# Which pressure brings the density of Hf2TiPb3O9 (P4/mmm) to its target value

Our aim was to locate the pressure at which Hf2TiPb3O9 (P4/mmm) has a density of 9.676 g/cm³, allowing a deviation of 0.030 g/cm³, and we did this through a series of PBE calculations in CP2K 2026.2. The set of settings we were able to run comprises 0, 4, 8 and 12 GPa and nothing else.

At 12 GPa, the first calculation returned 10.056 g/cm³. Since pressure raises the density, and the value found so far was too high, the search shifted to 8 GPa, where the result was 9.865 g/cm³. From a linear estimate based on the last two runs we expected the target at about 4.0 GPa, so we ran at 4 GPa, the closest setting available, and obtained 9.661 g/cm³. That is close enough to the target of 9.676 g/cm³, and no further runs were needed.